# Tuning the band gap of AlFeBi2O6 (R3) through the biaxial strain in the (11-20) plane

This search targets a band gap of 1.185 eV (within 0.002 eV) for AlFeBi2O6 (R3) by varying the biaxial strain in the (11-20) plane. All runs use PBE in CP2K 2026.2. The settings available to me were 0, +0.8, +1.6 and +2.4 %, and I have no results in between.

I start at +1.6 % and obtain 1.137 eV. Since the result is too low and one run does not indicate the direction, I add a run at +0.8 %, which gives 1.184 eV. This matches the target of 1.185 eV within the tolerance, so I stopped the search after two runs.